Task: among 12 crystals that contain tellurium, find one with a minimum direct gap of 1.308 eV to within 0.100 eV. Candidates are calculated one after another with HSE06@PBE in GPAW. Before these calculations, all structures had been relaxed with PBE. The mean atomic mass of each candidate is already known:

```
candidate      structure  mean atomic mass (u)
Mg3Zn3TeSe3S2       P31m                    58
Ge6TeSe3S2            Cm                    72
Sb2Te2S             C2/m                   106
Mg2ZnTe2S           P3m1                    67
Sb2As2Te5Se           Pm                   111
Ag6TeSBr2             C2                    97
HfTeO4              Cmmm                    62
InSbTe3               Cc                   124
MgTe2               Pa-3                    93
Sr2TeCl2            Ibam                    75
SnPbTe2           P4/mmm                   145
Na4MgTe2Cl2       I4/mmm                    49
```

Earlier work on crystals that contain tellurium suggests a rule of thumb: where the mean atomic mass is higher, the minimum direct gap is mostly smaller. We follow it here.

MgTe2 goes first and gives 1.788 eV. Since the value exceeds the target, the next candidate is Sb2As2Te5Se, whose mean atomic mass is higher at 111 u. Its result is 0.669 eV. A straight line through the last two results puts the target at a mean atomic mass of about 101 u. Of those left, Ag6TeSBr2 (97 u) is closest, and it gives 1.292 eV. That matches 1.308 eV within the tolerance, so this is our crystal.